This section locates the biaxial strain in the (001) plane at which the calculated density of TiPtSi (half-Heusler) equals 8.806 g/cm³, within 0.008 g/cm³. All runs use PW91 in GPAW. Calculations are available only at -2.4, -1.6, -0.8 and 0 %.

At 0 %, the initial calculation yields 8.756 g/cm³. The value obtained so far is too low. It is known that stretching a crystal usually lowers its density, so the search moves to -0.8 % and obtains 8.811 g/cm³. The result is close enough to the target of 8.806 g/cm³, so no further runs are needed. An interpolation between runs gives about -0.727 % for exactly 8.806 g/cm³.